Finding the pressure at which NbSiC2 (P6_3mc) reaches a target density

To locate the pressure at which NbSiC2 (P6_3mc) attains a density of 5.00 g/cm³ within 0.02 g/cm³, we performed r2SCAN calculations in the unnamed code at several settings. Within the present set of calculations, the setting can take only the values 0, 5, 10 and 20 GPa, and values in between are not accessible.

Starting at 0 GPa, we obtain 4.88 g/cm³.

As the current result is too low and pressure raises the density, the search continues on the side this indicates, with 5 GPa. That run gives 5.00 g/cm³.

This lies within the tolerance around the target of 5.00 g/cm³, so the search ends here after two runs.